### Which biaxial strain in the (001) plane puts the density of Y3Sc4N7 (C2/m) where we want it

To find the biaxial strain in the (001) plane that brings the density of Y3Sc4N7 (C2/m) to 5.211 g/cm³ (within 0.020 g/cm³), I ran a series of PBE calculations with VASP. The choice is limited to -3.6, -2.4, -1.2 and 0 %, so any answer has to be one of those.

A first calculation at 0 % comes out at 5.000 g/cm³. The value so far is too low. Since stretching a crystal usually lowers its density, the next setting to try is −2.4 %, and that gives 5.179 g/cm³.

Right direction, not far enough yet. The run at −3.6 % gives 5.269 g/cm³. Neither −3.6 % nor −2.4 % is within the tolerance, although the target of 5.211 g/cm³ sits between their results and no setting lies between them. The closest result belongs to −2.4 %: 5.179 g/cm³. A linear estimate places the target at about −2.8 %.